Choice of a crystal among crystals of space group Pmm2 by density

The task is to find, among 12 crystals of space group Pmm2, one with a density of 4.13 g/cm³ within 0.30 g/cm³. Candidates are calculated one by one with PET-OMat-S in UPET.

The table lists the known mean atomic mass of every candidate.

| candidate | mean atomic mass (u) |
|---|---|
| Ti3WSi4 | 54.97 |
| NiCu4Ag3 | 79.56 |
| CoNi3PdPt3 | 115.83 |
| Nb3VP4 | 56.69 |
| ZrSi3Ge3C | 50.67 |
| NiIrSi2 | 76.77 |
| Fe2CoNi3Pt2 | 92.11 |
| Ni3Cu2AgGe2 | 69.54 |
| GaIn3Sb3As | 106.80 |
| YHf2Nb | 134.70 |
| Co2Ni3Pd2Pt | 87.73 |
| CaMgAsCl | 43.69 |

The search is guided by a trend seen in earlier results for crystals of space group Pmm2: where the mean atomic mass is higher, the density is mostly higher as well.

For the first candidate, Ti3WSi4, the density comes out as 6.13 g/cm³. This is too high, so the next candidate has a lower mean atomic mass: CaMgAsCl, at 43.69 u. It gives 2.91 g/cm³. A straight line through the two latest results gives about 47.96 u for the mean atomic mass. The nearest candidate left, ZrSi3Ge3C at 50.67 u, gives 4.19 g/cm³. This is the crystal that was looked for, and the search stops here.